### Finding the pressure that gives Mn3Sn (P6_3/mmc) a chosen mean nearest-neighbour distance

The question is at which pressure the mean nearest-neighbour distance of Mn3Sn (P6_3/mmc) reaches 2.4938 Å, within 0.0009 Å. Calculations with PBEsol in the unnamed plane-wave code answer it. Only the settings 0, 2, 4 and 6 GPa are available for runs.

Starting at 6 GPa gives a value of 2.4769 Å. The value so far is too low. It is known that pressure usually brings the atoms closer together. The next setting is chosen on the side this points to. That setting is 4 GPa. It gives 2.4829 Å.

The last two runs define a straight line. It meets the target at about 0.4 GPa. At 0 GPa, the nearest setting, the value is 2.4944 Å. This lies within the tolerance, and the search ends.